For SiC (zinc blende), the maximum zone-centre phonon frequency without LO shift should be 773 cm⁻¹, within 1 cm⁻¹. Which biaxial strain in the (111) plane gives this? PBEsol calculations in Quantum ESPRESSO 7.5 are used to find out. The available settings are 0, +1, +2 and +3 %, and no others.

First run: 0 %. Result: 789 cm⁻¹. Run one used an end setting and came out too high. That leaves settings on one side only. Next is +2 %, which gives 778 cm⁻¹. From the last two runs, a straight line puts the target at about +2.9 %. The nearest setting is +3 %. There we get 774 cm⁻¹. This is within the tolerance. The search ends.